Target: a transverse speed of sound of 2.16 km/s, within 0.06 km/s, among 12 crystals that contain nickel. Candidates were calculated one by one with MACE-MPA-0 in MACE 0.3.16. From earlier calculations, the candidates have the following mean nearest-neighbour distances:

```
candidate           mean nearest-neighbour distance (Å)
NiCu2Sn (Pm)                                      2.616
Co2Ni2Si3Ge (Pm)                                  2.291
CoNiPdRuSi8 (Cm)                                  2.341
Co6Ni2Si3Ge (Pm)                                  2.321
Ti5Ni3 (P4/mmm)                                   2.616
ZrNi6Si6 (P6/mmm)                                 2.391
CoNi3PtGe (P3m1)                                  2.402
Li2ZrNiO4 (C2/m)                                  2.083
AlCdNi6C2 (P4/mmm)                                2.054
In2Ni3Cu (P-6m2)                                  2.529
Ni3Au2Sb2 (Cm)                                    2.586
Ni6SiGeSn (P-6)                                   2.334
```

The choice is guided by earlier results for crystals that contain nickel: in these, a larger mean nearest-neighbour distance usually comes with a lower transverse speed of sound.

Starting with AlCdNi6C2, we obtain 2.85 km/s.

Above the target, hence a larger mean nearest-neighbour distance: Co2Ni2Si3Ge, with 2.291 Å, gives 3.49 km/s.

For Co2Ni2Si3Ge the value went the wrong way despite the rule of thumb, which shows that the mean nearest-neighbour distance does not decide everything. We carried on. We are above the target, so a crystal with a larger mean nearest-neighbour distance comes next. For NiCu2Sn, with 2.616 Å, the value is 2.19 km/s.

This crystal matches the target of 2.16 km/s, and the search stops.